Search over the share of As replaced by P for a specified band gap in GaAlAs2 (Cm)

At what share of As replaced by P does the band gap of GaAlAs2 (Cm) reach 1.411 eV, to within 0.020 eV? This is answered with a series of PBEsol calculations in VASP. Only the settings 0, 16.7, 66.7, 83.3 and 100 % are available for runs in this workflow.

The first run, at 100 %, gives 1.460 eV.

The first run used a setting at the end of the available range, and its result was too high. Only settings on one side therefore remain, and the next to try is 66.7 %, which gives 1.286 eV.

The last two runs, joined by a straight line, point to about 91 %. Running at the nearest available setting, 83.3 %, gives 1.338 eV.

Neither 83.3 % nor 100 % gives a result within the tolerance, although the target of 1.411 eV lies between their values and no setting exists between them. The best available is 100 % with 1.460 eV. By straight-line interpolation, the target would be reached at about 93 %.